At which biaxial strain in the (100) plane does W3Mo2C5 (Cm) have a volume per atom of 10.39 Å³, within 0.01 Å³? The calculations below, done with SevenNet-0 in SevenNet, answer this. The setup allows runs at -1.5, -0.75, 0, +0.75 and +1.5 % and at no other settings.

The first run, at 0 %, gives 10.53 Å³. The value so far is too high. Since stretching a crystal usually gives it more volume, the next run was -1.5 %, which gave 10.39 Å³. The result is within the tolerance. The search is finished after two runs.